We want the volume per atom that brings the pressure of CuCl (zinc blende) to 4.8 GPa, to within 0.1 GPa. Calculations with HSE06 in VASP are used to find it. Runs are limited to 18.31, 18.501, 18.605, 19.222 and 20.224 Å³, and no other setting can be chosen.

A first run at 18.605 Å³ yields 4.4 GPa. So far the result is too low, and a smaller volume means a higher pressure. The search therefore moves to 18.31 Å³, on the side that corrects this, and obtains 5.7 GPa.

A straight line through the last two runs reaches the target at about 18.51 Å³. The nearest setting available is 18.501 Å³, which gives 4.7 GPa. The result is within the tolerance, which ends the search.

The table below lists every run described above, in the order in which it was made.

```
volume per atom (Å³)  pressure (GPa)
18.605                           4.4
18.31                            5.7
18.501                           4.7
```